## Searching among crystals that contain gallium for a crystal with a chosen Young's modulus

Target for this search: a Young's modulus of 56.6 GPa, within 5.0 GPa, among 10 crystals that contain gallium. Candidates are calculated in turn with PET-OMat-S in UPET. Earlier calculations already provide mean nearest-neighbour distance for all candidates, summarised in this table.

```
candidate           mean nearest-neighbour distance (Å)
AlGa3P2N2 (Cmm2)                                   2.09
AlGa5As3P3 (Pmm2)                                  2.43
Al3Ga2In3PN7 (Cm)                                  1.99
AlGaIn6N8 (P3m1)                                   2.03
Mg2GaAgSe4 (I-42m)                                 2.51
AlGaBiP (Ima2)                                     2.50
Al2GaTlSb4 (P-4m2)                                 2.73
Li2AlGa2Ge (P1)                                    2.63
AlGaRu4O8 (F-43m)                                  1.93
LiGaTe2 (I-42d)                                    2.69
```

Guiding the choice is a rule from earlier results for crystals that contain gallium: as mean nearest-neighbour distance rises, Young's modulus mostly falls. A first calculation on LiGaTe2 yields 36.5 GPa. Too low. Next is Li2AlGa2Ge, whose mean nearest-neighbour distance of 2.63 Å is smaller, with a result of 55.4 GPa. This crystal is the one that was looked for, and the search ends here.